## Finding the pressure that gives ZnSnO2 (P4mm) the wanted lattice parameter a

I looked for the pressure at which ZnSnO2 (P4mm) has a lattice parameter a of 3.89 Å, allowing 0.01 Å either way, using SevenNet-l3i5+D3(BJ) in SevenNet 0.13.0. As it stands, we can compute results at 0, 1, 2 and 4 GPa and at no other settings.

I began at 0 GPa, which gave 3.91 Å.

It is known that pressure usually shortens the lattice parameters. As the value was too high, the next run used 1 GPa, and the result was 3.89 Å.

With this result the target is met within the tolerance, after two runs.